## Search over biaxial strain in the (100) plane for a target band gap in Ba2ZnHgO4 (P2)

Using LDA in SIESTA, the biaxial strain in the (100) plane is varied until the band gap of Ba2ZnHgO4 (P2) lies within 0.01 eV of 1.52 eV. Before these calculations, all structures were relaxed with PBE. Runs are possible at 0, +1.5, +3 and +4.5 % only, so the answer has to be one of these settings.

Starting at +4.5 %, the calculation gives 1.38 eV. A value below the target came from the very first run, which used an extreme setting. Only the settings on the opposite side are left, and +3 % is tried next, giving 1.45 eV.

A straight line through the last two runs reaches the target at about +1.5 %. The nearest available setting is +1.5 %, which gives 1.52 eV. That result lies close enough to 1.52 eV, so no further run is needed.